The study searches 12 crystals of space group C2/m for one with a formation energy of -2.93 eV/atom, within 0.08 eV/atom. We compute the formation energy for one candidate after another, using LDA in CP2K. For every candidate, we know the mean atomic mass in advance, as the table shows.

| candidate | mean atomic mass (u) |
|---|---|
| MgCdCl4 | 46.42 |
| YSc6InN8 | 36.59 |
| As2Te2Se | 96.80 |
| CsLaNi4As4 | 80.63 |
| AlB2N3 | 15.10 |
| Y2Sc3AlN6 | 35.31 |
| Al2GaTe3 | 84.41 |
| Y2ScInN4 | 49.20 |
| TiO | 31.93 |
| GeSnBi4Te8 | 146.29 |
| ZnGe2O3 | 43.11 |
| Bi4SbIO4 | 114.86 |

Earlier work on crystals of space group C2/m shows the formation energy mostly rising together with the mean atomic mass, so candidates with a higher mean atomic mass are expected to have a higher formation energy. The first candidate is GeSnBi4Te8, and its formation energy comes out as -0.19 eV/atom. The result exceeds the target. We therefore pick TiO, whose mean atomic mass is lower at 31.93 u, and obtain -2.93 eV/atom. The calculation on TiO gives -2.93 eV/atom, which meets the target of -2.93 eV/atom. The search ends after two runs.